At which biaxial strain in the (001) plane does the band gap of Cs2SnPbCl6 (P4/mmm) reach 0.756 eV, within 0.020 eV? Calculations with PBEsol in VASP 6.6.1 are used to find out. Runs can be done only at -2, -1, 0, +1 and +2 %, and at no other settings.

The search opens with a run at 0 %. The result is 1.064 eV.

That is above the target, and a single run does not show which way to move, so a second run is made at +2 %. It gives 1.172 eV.

Since the last step made things worse, we switch to −2 %, on the opposite side. The result is 0.764 eV.

Close enough to 0.756 eV, so no further runs are needed.

The table below lists every run described above, in the order in which it was made.

| strain (%) | band gap (eV) |
|---|---|
| 0 | 1.064 |
| 2 | 1.172 |
| −2 | 0.764 |